For Ni4Si3Ge (R3), the biaxial strain in the (10-10) plane is varied until the mean nearest-neighbour distance is within 0.002 Å of 2.365 Å. The runs use PET-OMat-S in UPET. Results can be obtained for -3, -1.5, 0, +1.5 and +3 %, and for no setting in between or beyond.

A first run at 0 % yields 2.377 Å.

So far the result is too high. It is known that stretching a crystal usually moves its atoms apart. This points to −1.5 % as the next setting, and it gives 2.372 Å.

A linear estimate based on the last two runs gives roughly −3.6 %. The next run uses −3 %, nearest to that, and yields 2.361 Å.

None of the available settings reaches 2.365 Å within the tolerance. The target lies between the results of the adjacent settings −3 % and −1.5 %, and −3 % is the closer of the two at 2.361 Å. Linear interpolation gives an estimate of about −2.5 %.